The task is to find, among 9 crystals that contain germanium, a crystal whose band gap is 7.047 eV, with a tolerance of 0.200 eV. Each candidate is calculated in turn using G0W0@r2SCAN in VASP. All structures had first been relaxed with r2SCAN, and the calculations were then done on them. The mean atomic mass of each candidate is known already. The values are these:

\begin{tabular}{lrr}
\hline
candidate & structure & mean atomic mass (u) \\
\hline
TiGe3O8 & P-4m2 & 32.81 \\
GeO2 & Fd-3m & 34.88 \\
BeCu2GeSe4 & I-4 & 65.58 \\
TiGeO4 & F-43m & 30.75 \\
Hf3GeO8 & Pmmm & 61.34 \\
Ti3GeO8 & Pmmm & 28.69 \\
BeCu2GeTe3Se & P1 & 83.81 \\
GeC & wurtzite & 42.32 \\
Si4Ge & C2/m & 36.99 \\
\hline
\end{tabular}

Among crystals that contain germanium, a higher mean atomic mass has mostly gone together with a smaller band gap in earlier results, and this is used to choose among the candidates. Starting with GeO2, we obtain a band gap of 6.705 eV. As the result lies below the target, the next choice is TiGe3O8, with a lower mean atomic mass of 32.81 u. It gives 6.965 eV. The result fits the target, so this is the crystal in question. In all, two runs were made.